Picking a crystal by density among crystals of space group P-62m

Which of 12 crystals of space group P-62m has a density of 8.359 g/cm³, within 0.200 g/cm³? The density is calculated with PET-OMAD-S in UPET, one candidate at a time.

Known in advance is the mean atomic mass of each candidate, as listed here:

```
candidate   mean atomic mass (u)
Ta4Ru2C3N3                 83.67
Rh5Mo                     101.75
NbVN2                      42.97
Nb2VN3                     46.46
Re3P2S3                    89.59
Zn3Cu2Au7                 141.84
ZrRuP                      74.42
Pd5Mo                     104.68
K5NaSe3                    50.60
Hf3Bi2S3                  131.20
Hf3Cu4Ge2                 103.88
NbCrGe                     72.51
```

For crystals of space group P-62m, the mean atomic mass and the density mostly rise together in earlier results, with a higher mean atomic mass going with a higher density. The choice below follows this.

The first candidate is Pd5Mo, with a density of 11.979 g/cm³. With the value above the target, NbCrGe is chosen for its lower mean atomic mass of 72.51 u. It yields 8.405 g/cm³. Since the result lies within the tolerance, the search is over and this crystal is the one sought.